# Finding the biaxial strain in the (001) plane that gives Y2CdS4 (spinel) a set mean nearest-neighbour distance

The task was to find the biaxial strain in the (001) plane that brought the mean nearest-neighbour distance of Y2CdS4 (spinel) to 2.6049 Å, within 0.0020 Å. Calculations were done with r2SCAN in the unnamed code. Runs were possible only at -3, -1.5, 0, +1.5 and +3 %.

The first run, at 0 %, gave 2.6172 Å. -3 % came next and gave 2.5940 Å. It was chosen because the value had been too high and stretching a crystal usually moves its atoms apart.

Following a straight line through the previous two runs to about -1.6 %, we ran at the nearest setting, -1.5 %, and obtained 2.6047 Å. This was within the tolerance, and the search ended after three runs.